### A search over pressure for a target band gap of Y2AlBN4 (Cm)

At which pressure does Y2AlBN4 (Cm) have a band gap of 1.832 eV, within 0.005 eV? We answer this question with PBE calculations in VASP 6.6.1. We can only run the calculations at 0, 2.5, 5, 7.5 and 10 GPa.

At 10 GPa, our first run yields 1.905 eV. I start at one end of the range, and the result is too high. This leaves settings on one side only. With 5 GPa, the value becomes 1.860 eV.

The last two runs suggest, by a straight line, that the target lies at about 1.9 GPa. We therefore run at 2.5 GPa, the closest available choice, and get 1.831 eV. Since the value is within the tolerance, the search ends.